At which strain along [001] under uniaxial stress does Sc4AlInN6 (C2/m) reach a transverse strain of 0.49 %, within 0.04 %? We answer that by running PET-OMat-S calculations in UPET 0.3.1. The runs are limited to -2, -1, +1 and +2 %, with nothing in between.

We start at +1 % and get −0.22 %. So far the result is too low. The physics helps here: a crystal that is stretched in one direction usually shrinks across it. Following that, we pick −2 %, which comes out at 0.47 %. This is close enough to 0.49 %, within the tolerance, so the search is done after two runs.